We looked among 13 films with (001) faces for one whose electron affinity came to 3.261 eV, within 0.200 eV, calculating one candidate after another with PBE in VASP 6.6.1. For each candidate, the band gap was known from previous calculations. These values are collected in the following table.

| candidate | crystal structure | film | band gap (eV) |
|---|---|---|---|
| CrO2(001) | P4_2/mnm | 5.8 Å | 0.694 |
| Rb5H4Cl(001) | I4/mmm | 12.4 Å | 2.775 |
| ScAlO3(001) | C2/m | 19.2 Å | 3.801 |
| ScGaO3(001) | C2/m | 11.7 Å | 2.456 |
| Na2SO4(001) | Fddd | 9.4 Å | 4.648 |
| Lu2Sc2SO5(001) | – | 12 Å, S at the surface | 1.677 |
| NbNO(001) | P2_1/c | 5.1 Å | 1.615 |
| MgF2(001) | rutile | 4.6 Å | 5.573 |
| SrMgO2(001) | Pnma | 5.7 Å | 2.869 |
| Cs2RbBr3(001) | – | 10 Å, Cs at the surface | 4.210 |
| Si(001) | diamond | 5.5 Å, H-capped | 2.018 |
| Ba2HfO4(001) | I4/mmm | 20.3 Å | 2.675 |
| TlCl(001) | rock salt | 6.5 Å | 3.426 |

Earlier results for films with (001) faces showed that those with a larger band gap mostly had a smaller electron affinity, and this guided the choice.

First came SrMgO2(001), and its electron affinity turned out to be 2.317 eV.

With the result too low, the next pick was Si(001), whose band gap was smaller at 2.018 eV. It gave 3.378 eV.

This crystal met the target, and the search ended there.